At what pressure does the mean nearest-neighbour distance of InAuTeSe (P3m1) reach 2.6127 Å, within 0.0040 Å? We answer this with PBE calculations in Quantum ESPRESSO. Runs are limited to 0, 2, 4, 6 and 8 GPa, and no intermediate settings are available.

We begin at 0 GPa, which gives 2.6741 Å. Physically, pressure usually brings the atoms closer together. As the value so far is too high, the next run was made with 4 GPa, which yields 2.6206 Å. The change was in the right direction but too small, so we move further to 6 GPa and obtain 2.5988 Å. No setting meets the tolerance. The target of 2.6127 Å lies between the results for the neighbouring settings 4 GPa and 6 GPa, but neither is close enough. The closer of the two is 4 GPa, with 2.6206 Å, and a straight line between the two results reaches the target at about 4.7 GPa.